### Finding the number of layers that gives GeS (Pnma) the wanted mean nearest-neighbour distance

The question here is at which number of layers the mean nearest-neighbour distance of GeS (Pnma) reaches 2.445 Å, within 0.002 Å. I answer it with calculations using rev-vdW-DF2 in VASP. The calculations can be set up at 1, 2, 3 and 4 layers, and at no other settings.

Starting at 4 layers, the calculation gives 2.449 Å. The starting point was the extreme setting, and the value it produced was too high. Because no setting lies further out, the remaining candidates are all on one side. Running 2 layers gives 2.436 Å.

With the target between the runs at 2 layers and 4 layers, the next one is at 3 layers, giving 2.445 Å. This meets the target of 2.445 Å within the tolerance, which ends the search.